The target is an ionisation energy of 8.664 eV for MoO3 (single layer), within 0.009 eV. We calculate with PBEsol in VASP to locate the biaxial strain in its plane that gives it. Runs are available at 0, +0.75, +1.5 and +3 % and at no other setting.

The first run, at +1.5 %, gives 8.578 eV.

Since the value falls short of the target and one run gives no direction, we add a run at +0.75 %. It returns 8.535 eV.

A straight line through the two latest points meets the target near +3.00 %. At +3 %, the closest available setting, we obtain 8.663 eV.

With this the search reaches 8.664 eV within the tolerance and stops.